The task is to find the biaxial strain in its plane at which InS (single layer) has a minimum direct gap of 2.56 eV, allowing a deviation of 0.01 eV. To do so, we perform calculations with r2SCAN in VASP. It should be kept in mind that runs are possible at -1, -0.5, 0, +0.5 and +1 % and at no other settings.

Our starting point is 0 %, which gives 2.65 eV. This is too high. Since a single run does not tell us in which direction to go, we make a second run at +0.5 %, which gives 2.60 eV.

If we draw a straight line through the last two runs, it meets the target at roughly +0.90 %. We therefore take the nearest available setting, +1 %, and obtain 2.56 eV. This lies within the tolerance, and we stop the search at this point.

To close this part, the runs are shown once more in a single table, in the order in which they were done.

```
strain (%)  minimum direct gap (eV)
0                              2.65
0.5                            2.60
1                              2.56
```